Determination of the share of Ga replaced by Al that gives GaSb (zinc blende) a specified Debye temperature

Calculations with PBE+D3 in SIESTA are used to find the share of Ga replaced by Al at which the Debye temperature of GaSb (zinc blende) comes to 272.51 K, to within 1.00 K. Calculations are available only at 25, 50, 75 and 100 %.

Starting at 25 %, the calculation gives 262.84 K. A value that is too low at the very edge of the range leaves only one direction open. Accordingly, 75 % is tried next, with a result of 281.68 K. A straight line through the two most recent results suggests the target near 51 %. The closest available setting is at 50 %, and there the value is 273.00 K. This satisfies the tolerance. The search therefore ends, having required three runs in total.

The runs described above are listed below in the order in which they were carried out.

```
share replaced (%)  elastic Debye temperature (K)
25                                         262.84
75                                         281.68
50                                         273.00
```